### Screening crystals of space group P3m1 for a target elastic constant C12

We look among 11 crystals of space group P3m1 for one with an elastic constant C12 of 25.70 GPa, within 3.00 GPa. The elastic constant C12 is calculated for one candidate at a time, with PET-OMat-S in UPET 0.3.1. Earlier calculations give the volume per atom of each candidate:

```
candidate,volume per atom (Å³)
GaInSb2,33.356
Al6As5P,23.081
Cd6TeSe4S,30.260
Al8P3N5,13.813
GaInAs2,26.767
HfSi2C3,12.353
MgCdSeS,26.496
CoNi2Cu,11.047
In2Ni2Au,17.427
GaInBi2,37.165
Mg2Zn2SeS3,22.521
```

This trend holds for crystals of space group P3m1 in earlier results: a larger volume per atom mostly means a lower elastic constant C12. It guides the next choice.

The search begins with GaInAs2, which gives 34.37 GPa. Since the value is too high, we try Cd6TeSe4S. Its volume per atom of 30.260 Å³ is larger. The result is 32.64 GPa. Too high, so a crystal with a larger volume per atom is tried: GaInSb2, at 33.356 Å³, which gives 27.77 GPa. GaInSb2 meets the target of 25.70 GPa with 27.77 GPa. This took three runs.